Which of the crystals of space group P4/mmm that contain oxygen has the band gap we want

The question is which of 13 crystals of space group P4/mmm that contain oxygen reaches a band gap of 1.57 eV, give or take 0.10 eV. Each candidate gets its own LDA calculation in CP2K. Before any of this, the crystal structures were relaxed using r2SCAN. We already have the mean atomic mass for every candidate, listed below.

| candidate | mean atomic mass (u) |
|---|---|
| NaLaTi2O6 | 35.4 |
| LaAl2BiO6 | 49.8 |
| La2NiSnO6 | 55.1 |
| La2YSc3O9 | 43.0 |
| La2YTi3O9 | 43.6 |
| LaScAl2O6 | 33.4 |
| LaYAl2O6 | 37.8 |
| LaYSc2O6 | 41.4 |
| LaYIn2O6 | 55.3 |
| La2YAl3O9 | 39.4 |
| La3Ti2AlO9 | 45.6 |
| KLaSn2O6 | 51.1 |
| ZrTi2Pb3O9 | 63.5 |

For crystals of space group P4/mmm that contain oxygen, a higher mean atomic mass has mostly gone with a smaller band gap in earlier results, so that's a useful guide here.

We begin with LaScAl2O6 and get a band gap of 1.89 eV. Too high. Next is NaLaTi2O6, whose mean atomic mass is higher at 35.4 u, and it gives 1.82 eV. A linear estimate from the last two runs points to a mean atomic mass of around 42.5 u. So next is La2YSc3O9, at 43.0 u, and the result is 2.48 eV. So La2YSc3O9 took us further from the target, even though mean atomic mass said otherwise. Mean atomic mass is only a rough guide, and the search continues. Since the result is above the target, we pick LaAl2BiO6 with its higher mean atomic mass of 49.8 u. That gives 2.78 eV. So LaAl2BiO6 took us further from the target, even though mean atomic mass said otherwise. Mean atomic mass is only a rough guide, and the search continues. Since the result is above the target, we pick ZrTi2Pb3O9 with its higher mean atomic mass of 63.5 u. That gives 1.55 eV. That matches the target of 1.57 eV within the tolerance, so this crystal is the one we wanted.